Question: at which pressure does the density of Si2GeSnO8 (Immm) reach 5.75 g/cm³, within 0.01 g/cm³? We answer it with calculations using PBEsol in SIESTA 5.4.2. The available settings are 0, 3, 6, 9 and 12 GPa. There are no runs at any other setting.

Starting point: 9 GPa, which gives 5.69 g/cm³.

We know that pressure raises the density. With the current value too low, that points to 12 GPa, and the run there gives 5.75 g/cm³.

This lies within the tolerance of the target, and the search is done.